PBE+D3(BJ) calculations in GPAW locate the strain along [1-100] under uniaxial stress that gives Ga3InSe2S2 (P3m1) a mean nearest-neighbour distance of 2.466 Å, within 0.001 Å. The setup permits calculations at -3, -1.5, 0, +1.5 and +3 % and at no other settings.

At 0 %, the first run yields 2.461 Å. The current result is too low, and stretching a crystal usually moves its atoms apart. The search therefore tries +1.5 % next and obtains 2.464 Å. A linear estimate from the last two results points to roughly +2.5 %, so the next run goes to +3 %, the closest available setting, and returns 2.466 Å. This is close enough to 2.466 Å to meet the tolerance, so no further runs follow.

The runs described above appear below in chronological order.

| strain (%) | mean nearest-neighbour distance (Å) |
|---|---|
| 0 | 2.461 |
| 1.5 | 2.464 |
| 3 | 2.466 |